# Finding the pressure at which WMoN (R3m) reaches a target mean nearest-neighbour distance

The mean nearest-neighbour distance of WMoN (R3m) is to be brought to 2.1352 Å, within 0.0005 Å, by choosing the pressure. The calculations use SevenNet 0.13.0 with SevenNet-l3i5. Calculations can be done at 0, 1.5, 3, 4.5 and 6 GPa and at no other setting.

Starting at 0 GPa, the result is 2.1397 Å.

It is known that pressure usually brings the atoms closer together. With the current value too high, the search continues at 1.5 GPa, which yields 2.1369 Å.

A straight line through the last two runs reaches the target at about 2.4 GPa. The nearest setting available is 3 GPa, which gives 2.1342 Å.

Both 1.5 GPa and 3 GPa miss 2.1352 Å, although the target lies between their results and no setting exists between them. The best available choice is 3 GPa, which gives 2.1342 Å. A linear estimate puts the crossing near 2.4 GPa.

The table below lists every run described above, in the order in which it was made.

```
pressure (GPa),mean nearest-neighbour distance (Å)
0,2.1397
1.5,2.1369
3,2.1342
```